## Pressure needed for the target density of states near the Fermi level of Fe3Ni (Fm-3m)

We look for the pressure at which Fe3Ni (Fm-3m) has a density of states near the Fermi level of 1.31 states/eV per atom, within 0.01 states/eV per atom. All runs use LDA in SIESTA. The crystal structures were relaxed beforehand with PBEsol. The available settings are limited to 0, 3, 6, 9 and 12 GPa.

We start at 0 GPa and obtain 1.25 states/eV per atom. Result of the first run: too low, at the end of the range of settings. The search therefore continues on the one remaining side, with 6 GPa, which gives 1.31 states/eV per atom. This is close enough to the target, and the search ends after two runs.